At which strain along [100] under uniaxial stress would the density of CaCu2O3 (Pmmn) come to 4.825 g/cm³, within 0.005 g/cm³? We answered this with r2SCAN runs in VASP. The search was limited to the settings for which runs were possible, namely -3, -1.5, 0, +1.5 and +3 %.

Starting at -1.5 %, we obtained 4.887 g/cm³. +1.5 % came next and gave 4.844 g/cm³. It was chosen because the value had been too high and stretching a crystal usually lowers its density. A straight line through the last two runs reached the target at about +2.8 %. The nearest available setting was +3 %, which gave 4.823 g/cm³. This was within the tolerance, and the search ended after three runs.